I go through 9 crystals that contain nickel one by one, calculating the volume per atom with PET-OMat-S in UPET, until one is within 0.200 Å³ of 11.324 Å³.

I already have the mean atomic mass for each of them:

| candidate | structure | mean atomic mass (u) |
|---|---|---|
| Al2NiCu | Cm | 44.05 |
| La2Ni4Si3Ge | Amm2 | 66.95 |
| VNi2 | Immm | 56.11 |
| MnNiSb | half-Heusler | 78.46 |
| LaNi2SiSn | I4mm | 80.62 |
| ZrNi4As2 | P4_2/mnm | 67.98 |
| GdGa2Ni | Cmmm | 88.85 |
| In2CoNi | P4/mmm | 86.82 |
| NiPtF6 | R-3 | 45.97 |

Earlier results for crystals that contain nickel show that those with a higher mean atomic mass mostly have a larger volume per atom. I use this to choose the next candidate.

For ZrNi4As2, the first candidate, the volume per atom is 13.402 Å³. Since the value is too high, I pick VNi2, whose mean atomic mass is lower at 56.11 u. Result: 11.416 Å³. This is the crystal I was looking for, and the search ends after two runs.